# Finding the biaxial strain in its plane that gives WMoO6 (single layer) the band gap we want

At which biaxial strain in its plane does WMoO6 (single layer) reach a band gap of 0.90 eV, within 0.02 eV? I worked this out with PBEsol calculations in VASP. Only -1.5, -0.75, 0, +0.75 and +1.5 % are available as settings for these runs.

First I tried 0 % and got 1.13 eV. Too high, but with only one run I couldn't tell which way to move. A second run at +0.75 % gave 1.25 eV. Going by a straight line through the last two points, about −1.44 % should hit the target. The nearest setting, −1.5 %, gave 0.90 eV. With that, the target of 0.90 eV is met within the tolerance, and the search is done.